Locating a target Young's modulus among crystals that contain gallium

Calculations with PET-OMAD-S in UPET, made for one candidate at a time, are to find which of 12 crystals that contain gallium has a Young's modulus of 161.5 GPa, within 4.0 GPa. From earlier calculations, the mean nearest-neighbour distances of the candidates are as follows.

| candidate | structure | mean nearest-neighbour distance (Å) |
|---|---|---|
| Al2Ga2InAs4P | Cm | 2.44 |
| GaIn2Te3 | P-3m1 | 3.00 |
| AlGaPN | P222_1 | 2.06 |
| AlGaB2N4 | R3m | 1.66 |
| Ga2InBiP2 | P3m1 | 2.43 |
| Ca3Ga3Ge2SnH3 | R3 | 2.10 |
| AlGa4P5 | I-4 | 2.36 |
| Al3GaSb4 | Pm | 2.65 |
| LiGa2AgTe4 | I-4 | 2.66 |
| Ga4Sb3P | P-43m | 2.50 |
| GaIn2Se3 | P-3m1 | 2.84 |
| GaIn2N3 | I-4m2 | 2.06 |

For crystals that contain gallium, previous results indicate that the Young's modulus is mostly lower where the mean nearest-neighbour distance is larger. The search uses this to select candidates.

1. For Ga4Sb3P, the first candidate, the calculated Young's modulus is 76.0 GPa.
2. To raise the value, a crystal with a smaller mean nearest-neighbour distance is needed. Ca3Ga3Ge2SnH3, with 2.10 Å, gives 76.7 GPa.
3. This is too low, so a crystal with a smaller mean nearest-neighbour distance comes next: AlGaB2N4, with a mean nearest-neighbour distance of 1.66 Å. It gives 342.1 GPa.
4. The value exceeds the target, so the search moves to a larger mean nearest-neighbour distance, taking AlGaPN (2.06 Å). Its result is 161.4 GPa.

This crystal meets the target, and the search ends after four runs.